Search among crystals that contain arsenic for a specified value of the minimum direct gap

Among 11 crystals that contain arsenic, the one with a minimum direct gap of 0.95 eV, within 0.10 eV, is sought. The minimum direct gap is calculated for one candidate at a time with PBE0 in VASP. The crystal structures were relaxed beforehand with PBE.

The table below summarizes the mean atomic mass of each candidate, which does not need to be calculated.

| candidate | mean atomic mass (u) |
|---|---|
| Ga3AsP2 (I-4m2) | 57.7 |
| Ga3As2P (I-4m2) | 65.0 |
| Al4SbAs3 (P-43m) | 56.8 |
| In3As2P (I-4m2) | 87.5 |
| KAsF6 (R-3) | 28.5 |
| B2SbAs (P3m1) | 54.6 |
| In2SbAs (P3m1) | 106.6 |
| In2AsP (P-4m2) | 83.9 |
| In2SbAs (P-4m2) | 106.6 |
| Al3As2P (I-4m2) | 43.6 |
| Al3SbAs2 (Cm) | 58.8 |

Earlier results for crystals that contain arsenic show that those with a higher mean atomic mass mostly have a smaller minimum direct gap. This was used to guide the choice of candidates.

For Al4SbAs3, the first candidate, the minimum direct gap is calculated to be 2.15 eV.

As the value exceeds the target, a candidate with a higher mean atomic mass is chosen, namely In2AsP (83.9 u), which yields 1.28 eV.

Based on a straight line through the last two values, the target lies at a mean atomic mass of approximately 94.2 u. The closest candidate not yet calculated is In3As2P, at 87.5 u, and its result is 0.94 eV.

As this value lies within the tolerance of the target, the search among the crystals was concluded with this candidate.